Our aim was to tune the biaxial strain in the (010) plane until the mean nearest-neighbour distance of Sc5Al2P7 (C2/m) came within 0.003 Å of 2.502 Å. All runs were done in VASP with PBEsol. The calculations could be done at -2, -1, 0, +1 and +2 % only.

The first run, at 0 %, gives 2.550 Å.

So far the value is too high. We know that stretching a crystal usually moves its atoms apart, so the next step was −2 %, which gave 2.501 Å.

We stopped here, since this result is within the tolerance. In total the search took two runs.

To hit 2.502 Å exactly, interpolation between the runs suggests a setting of about −1.96 %.